The question is at which share of Si replaced by Sn the density of Si3Ge5 (P-43m) reaches 5.3 g/cm³, to within 0.1 g/cm³. We answer it by calculation with PBE in VASP. We should keep in mind that runs can only be made at the following settings: 0, 33.3, 66.7 and 100 %.

The first run, at 33.3 %, gives 4.6 g/cm³. That is too low, and from one run we cannot tell which way to go. So we try 0 % as well, which gives 4.2 g/cm³. From a linear estimate based on the last two runs, the target should lie near 92 %. The run at 100 %, as close as the settings allow, gives 5.3 g/cm³. That meets the tolerance, and we can stop after three runs.

For reference, all of these runs are collected here in the order they were carried out.

```json
[
  {"share replaced (%)": 33.3, "density (g/cm³)": 4.6},
  {"share replaced (%)": 0, "density (g/cm³)": 4.2},
  {"share replaced (%)": 100, "density (g/cm³)": 5.3}
]
```